**In search of the right share of Nb replaced by V: the lattice parameter a of TaNbN2 (P31m)**

My question here is simple: what share of Nb replaced by V brings the lattice parameter a of TaNbN2 (P31m) to 5.189 Å, give or take 0.007 Å? To find out, I ran PBE calculations in VASP. I could only run the calculations at 0, 33.3, 66.7 and 100 %, so the answer has to come from those settings.

The first calculation, at 100 %, comes out at 5.101 Å.

Because I had started at an extreme setting and fallen short, there was only one direction left to go. I moved to 33.3 % and obtained 5.187 Å. That is close enough to the target of 5.189 Å, so the search ends after two runs.